Goal: a pressure of -1.3 GPa (tolerance 0.2 GPa) for Pb (diamond), by adjusting the volume per atom. Method: RPBE in the unnamed plane-wave code. My runs are restricted to a fixed set of settings, namely 40.545, 44.231, 46.074, 47.917, 49.759 and 51.603 Å³.

At 40.545 Å³, the first result was 3.7 GPa.
So far the result is too high. It is known that a smaller volume means a higher pressure. On that basis I continued with 47.917 Å³, which gave -0.8 GPa.
The value moved the right way, but not enough. The next run, at 51.603 Å³, gave -1.9 GPa.
The linear estimate from the two latest runs is 49.6 Å³. Taking the nearest setting, 49.759 Å³, I obtained -1.4 GPa.
With -1.4 GPa at 49.759 Å³, the target of -1.3 GPa is met after four runs.